I looked for the biaxial strain in the (001) plane at which Sr2CaF6 (Immm) has a band gap of 7.655 eV, within 0.010 eV. The runs used r2SCAN+D3(BJ) in VASP. Before these runs, the structures were relaxed with a different method, PBEsol. The calculations can only be done at 0, +1.2, +2.4 and +3.6 %, so those are the values to pick from.

I began with a run at 0 %. It came out at 7.720 eV. The value from the first run was too high, and that run already used an extreme setting. So the search can only go one way. +1.2 % comes next and gives 7.649 eV. This lies within the tolerance of the target. The search took two runs. Interpolating between runs, exactly 7.655 eV would be reached at about +1.10 %.